# Solving for pressure: the minimum direct gap of SiCO4 (Cmmm)

At which pressure does the minimum direct gap of SiCO4 (Cmmm) reach 2.140 eV, within 0.040 eV? PBE+D3(BJ) calculations in ABINIT 10.8.3 answer this. The set of possible settings consists of 0, 2, 4 and 8 GPa and nothing in between.

The search begins at 0 GPa, which gives 2.521 eV.
We start at the end of the available settings, and the value comes out too high. The remaining settings all lie on one side, so we take 2 GPa next and find 2.363 eV.
A linear estimate puts the target at about 4.8 GPa. The closest available setting is 4 GPa, which yields 2.230 eV.
That moves toward the target but falls short, so the next run is at 8 GPa, which yields 2.030 eV.
We find no setting that satisfies the tolerance. The target 2.140 eV falls between the results of the adjacent settings 4 GPa and 8 GPa. The nearer one is 4 GPa, at 2.230 eV, and a straight line through both results crosses the target at about 5.8 GPa.